A target maximum zone-centre phonon frequency without LO shift sought within crystals that contain antimony

This entry records the search for a crystal, among 9 crystals that contain antimony, with a maximum zone-centre phonon frequency without LO shift of 349 cm⁻¹, within 7 cm⁻¹. The maximum zone-centre phonon frequency without LO shift is calculated with MACE-MPA-0+D3(BJ) in MACE, one candidate at a time.

The following table lists the candidates together with their mean atomic mass, which is already known.

\begin{tabular}{lrr}
\hline
candidate & structure & mean atomic mass (u) \\
\hline
Sb2Se2O & P4/nmm & 83 \\
InSb & zinc blende & 118 \\
AlInSbAs & Pmm2 & 85 \\
ScSb3Te2Se4 & R3m & 98 \\
InBi4SbTe9 & Cm & 148 \\
TaNb3Sb4 & Pmm2 & 118 \\
BaCaSb4O12 & P-31m & 48 \\
Ba4Sb2O & I4/mmm & 116 \\
Sb2AsBr2Cl & Pmn2\_1 & 86 \\
\hline
\end{tabular}

In earlier results for crystals that contain antimony, those with a higher mean atomic mass have, for the most part, a lower maximum zone-centre phonon frequency without LO shift. The selection of candidates takes this into account. The search begins with BaCaSb4O12, for which the calculated maximum zone-centre phonon frequency without LO shift is 656 cm⁻¹. Too high, so ScSb3Te2Se4 is tried next, with a higher mean atomic mass of 98 u. Its result is 254 cm⁻¹. Linear estimation from the two latest results points to a mean atomic mass near 86 u. The remaining candidate closest to this is Sb2AsBr2Cl (86 u), for which the result is 200 cm⁻¹. For Sb2AsBr2Cl the value moved in the wrong direction. This indicates that the mean atomic mass does not fully determine the result, and the search goes on. With the value too low, Sb2Se2O is chosen next for its lower mean atomic mass of 83 u. The calculation returns 345 cm⁻¹. The result is within the tolerance, and the search ends with this crystal.